### Finding the biaxial strain in the (001) plane that gives La2ScAlO6 (I4/m) a target volume per atom

For La2ScAlO6 (I4/m), the volume per atom should come to 12.37 Å³, within 0.03 Å³. Calculations with r2SCAN in VASP determine the biaxial strain in the (001) plane needed. Calculations are available only at the following settings: 0, +1, +2 and +3 %.

We start at 0 % and obtain 12.03 Å³.

The value so far is too low. Since stretching a crystal usually gives it more volume, the next run moves to +2 %, which gives 12.36 Å³. With this value inside the tolerance, no further runs are needed.